Calculations with GLLB-SC in GPAW, done one candidate at a time, were used to find which of 11 crystals that contain oxygen has a minimum direct gap of 4.88 eV, within 0.20 eV. Geometries come from an earlier relaxation with r2SCAN+rVV10. The table lists the candidates and their mean atomic mass, which is known in advance.

```
candidate  structure  mean atomic mass (u)
HfSnO3           R-3                  69.0
CO2           rutile                  14.7
MoO3            Pnma                  36.0
ZnSnO2          P4mm                  54.0
GeO           P4/nmm                  44.3
SnO           Pmn2_1                  67.4
PbO             Pbcm                 111.6
PbO           P4/nmm                 111.6
MoO3          P2_1/m                  36.0
B2O3            R-3c                  13.9
Hg2MoO4         C2/c                  80.2
```

Previous results for crystals that contain oxygen say that a higher mean atomic mass mostly means a smaller minimum direct gap, at least within this group. The search relies on that. The calculated minimum direct gap of PbO (Pbcm), the first candidate, is 4.09 eV. Too low, so next a crystal with a lower mean atomic mass: HfSnO3 (69.0 u), which gives 4.79 eV. That is close enough to 4.88 eV to be within the tolerance, so this crystal is the one sought.